Among 11 crystals of space group R-3m, one with an elastic constant C13 of 34.5 GPa (tolerance 0.7 GPa) is sought. Each candidate is calculated in turn with r2SCAN+D3(BJ) in VASP 6.6.1.

Each candidate's volume per atom, taken from earlier calculations, is listed below.

| candidate | volume per atom (Å³) |
|---|---|
| SnSe2 | 26.27 |
| As | 21.59 |
| SnS2 | 22.98 |
| As3P | 20.50 |
| La2GeCl2 | 30.58 |
| SnTe2 | 31.86 |
| Sb4Se3 | 28.27 |
| BaTl2O2 | 22.41 |
| La2GeI2 | 37.56 |
| La2GeBr2 | 33.45 |
| SrTl2O2 | 20.67 |

Earlier results for crystals of space group R-3m show that those with a larger volume per atom mostly have a lower elastic constant C13. This guides the choice.

For SnTe2, tried first, the elastic constant C13 comes out at 19.7 GPa. Too low. Next is As, whose volume per atom is smaller (21.59 Å³). Result: 29.5 GPa. Below the target, so a smaller volume per atom is needed: As3P, at 20.50 Å³, gives 34.1 GPa. This matches 34.5 GPa within the tolerance, so this crystal is the one looked for.